Finding the pressure at which TiNiSi (half-Heusler) reaches a given density

This search looked for the pressure that brought the density of TiNiSi (half-Heusler) to 5.479 g/cm³, with a tolerance of 0.020 g/cm³, using PBEsol in VASP 6.6.1. The set of settings at which runs could be made was restricted to 0, 5, 10 and 15 GPa.

Starting at 0 GPa, the calculated value was 5.331 g/cm³. At this point the result was too low. It is known that pressure raises the density. The search therefore moved to 10 GPa, which gave 5.617 g/cm³. A linear estimate from the last two runs put the target at about 5.2 GPa, so the next run was made at the nearest available setting, 5 GPa. It gave 5.480 g/cm³. With the result within the tolerance around the target of 5.479 g/cm³, the search was complete after three runs.

Each run from the steps above appears in the table below, listed in the order of execution.

```
pressure (GPa)	density (g/cm³)
0	5.331
10	5.617
5	5.480
```